The question here is at which biaxial strain in the (0001) plane the minimum direct gap of La2LuAlO6 (R-3) reaches 4.447 eV, within 0.007 eV. I answered it with PBE calculations in VASP 6.6.1. Keep in mind that we can run it at -2.25, -1.5, -0.75 and 0 %, and at no other setting.

The first setting tried was 0 %, and it gave 4.384 eV. Next comes -1.5 %, with a result of 4.463 eV. The reason for this choice is that the first run, at an end of the available settings, gave a value that was too low, which leaves only one side open.

Between -1.5 % and 0 % the result passes the target, so -0.75 % was next. It came out at 4.426 eV. Neither -1.5 % nor -0.75 % gives a result within the tolerance, although they are neighbouring settings and 4.447 eV lies between their results. Of the two, -1.5 % comes closest, at 4.463 eV. Drawing a straight line between the two results puts the target at about -1.18 %.